Our question is at what biaxial strain in the (0001) plane the electronic permittivity of HfS2 (CdI2 type) reaches 8.620, allowing a tolerance of 0.030. To answer it, we run calculations with PBE+D3(BJ) in VASP. Only 0, +0.8, +1.6 and +2.4 % are available as settings for the runs, and any answer must be chosen from among them.

We begin with a first run at +2.4 %, which gives 8.445.

Since the first run sat at the edge of the available settings and its value was too low, all remaining candidates lie on one side. Of these, +0.8 % comes next, and it gives 8.803.

If we draw a straight line through the two most recent results, it meets the target near +1.62 %. We therefore run at +1.6 %, the closest available setting, and get 8.609.

This is close enough to 8.620 to count as a match, so no further runs are needed. In total we made three runs.